We ask at which biaxial strain in the (0001) plane the minimum direct gap of Rb4PdPtC4 (P-3m1) reaches 1.387 eV, within 0.010 eV, and answer with PBEsol calculations in VASP. Here the calculation accepts only a few settings, namely -3, -1.5, 0, +1.5 and +3 %.

We begin at 0 %, which gives 1.283 eV. We fall short of the target, but one point does not tell us which way to move. A second run at -3 % gives 1.389 eV. We are now within the tolerance, so no further run is needed. The search takes two runs in total.